Finding a crystal with a wanted formation energy among crystals of space group Amm2

Here we look for a crystal with a formation energy of -1.80 eV/atom, within 0.09 eV/atom, among 13 crystals of space group Amm2. One candidate at a time is calculated with PBEsol using the unnamed code. Here is the mean nearest-neighbour distance of every candidate, taken from earlier calculations:

| candidate | mean nearest-neighbour distance (Å) |
|---|---|
| CuAg3Au2Sn2 | 2.84 |
| Ba4Co2Cu4Se3SO4 | 2.31 |
| Mg7ZnTe2Se6 | 2.57 |
| Ta3CN2 | 2.08 |
| Sr2VSbO6 | 1.99 |
| Zr2HfTi2NbN6 | 2.15 |
| TiTaGe2 | 2.70 |
| Li12Ga4SO11 | 1.91 |
| Th3Al2GaRh3 | 2.77 |
| GdY3Cu2O8 | 2.09 |
| Zr2TeSe | 2.77 |
| Zr2TiGe3O9 | 1.91 |
| Al4SiSnO10 | 1.83 |

Since earlier results for crystals of space group Amm2 show that a larger mean nearest-neighbour distance mostly comes with a higher formation energy, the mean nearest-neighbour distance gives us a hint about where to look.

The first candidate is GdY3Cu2O8, and its formation energy comes out as -2.75 eV/atom. That falls short, so the next candidate is Mg7ZnTe2Se6, with a larger mean nearest-neighbour distance of 2.57 Å. Its result is -1.03 eV/atom. A straight line through the last two results puts the target at a mean nearest-neighbour distance of about 2.36 Å. Among the crystals left, Ba4Co2Cu4Se3SO4 comes nearest (2.31 Å), and it gives -1.32 eV/atom. That is too high, so next is a crystal with a smaller mean nearest-neighbour distance: Zr2HfTi2NbN6, at 2.15 Å. It gives -1.76 eV/atom. That value is close enough to the target of -1.80 eV/atom, and this crystal is the one the search was after. It took four runs.